**Selecting from films with (10-10) faces by surface energy**

The search covers 15 films with (10-10) faces and looks for a surface energy of 1.066 J/m² ± 0.070 J/m². Each candidate gets its own PBEsol calculation in GPAW. The mean nearest-neighbour distance of each candidate is known from earlier calculations and appears below.

\begin{tabular}{lrrr}
\hline
candidate & crystal structure & film & mean nearest-neighbour distance (Å) \\
\hline
WN(10-10) & wurtzite & 7.5 Å & 1.97 \\
VAlC2(10-10) & P6\_3mc & 5.7 Å & 1.95 \\
Li3P(10-10) & P6\_3/mmc & 7.3 Å & 2.33 \\
Si2GeC(10-10) & P6\_3mc & 14.7 Å & 2.02 \\
CsICl2(10-10) & R-3m & 7.2 Å & 2.77 \\
K2HgAs(10-10) & P6\_3/mmc & 4.5 Å & 2.89 \\
BP(10-10) & wurtzite & 16.5 Å & 1.93 \\
PtSn(10-10) & NiAs type & 7.1 Å & 2.67 \\
YAgSi(10-10) & P-62m & 18.0 Å & 2.73 \\
HfAl2(10-10) & P6\_3/mmc & 9.0 Å & 2.71 \\
Sn2PbSe2S(10-10) & P-3m1 & 10.9 Å & 2.77 \\
Ga2InTl3C3(10-10) & P-62m & 5.3 Å & 2.26 \\
Al3Cu(10-10) & P-3m1 & 4.8 Å & 2.55 \\
Al(10-10) & hcp & 14.8 Å & 2.83 \\
NbC(10-10) & NiAs type & 8.0 Å & 2.17 \\
\hline
\end{tabular}

Earlier results for films with (10-10) faces show a trend: as the mean nearest-neighbour distance grows, the surface energy mostly falls. This trend steers the choice of the next candidate.

We start with VAlC2(10-10). Its surface energy comes out as 1.658 J/m².

That is too high, so the next candidate has a larger mean nearest-neighbour distance: Ga2InTl3C3(10-10), at 2.26 Å. It gives 1.127 J/m².

This crystal is the one the search looks for, and the search ends after two runs.